The task is to find the share of B replaced by C at which Cr2B (I4/mcm) has a lattice parameter a of 4.9186 Å, to within 0.0100 Å. Each run uses PBEsol in VASP. Runs can only be done at 0, 25, 50, 75 and 100 %. Nothing in between is available.

The first run, at 100 %, gives 4.8378 Å. Run 1 was at an end of the available range. The value was too low. The search continues on the one remaining side. Setting 75 % gives 4.9213 Å.

That is close enough to the target of 4.9186 Å, so the search stops here after two runs. Between the runs, interpolation gives about 75.8 % as the point of exactly 4.9186 Å.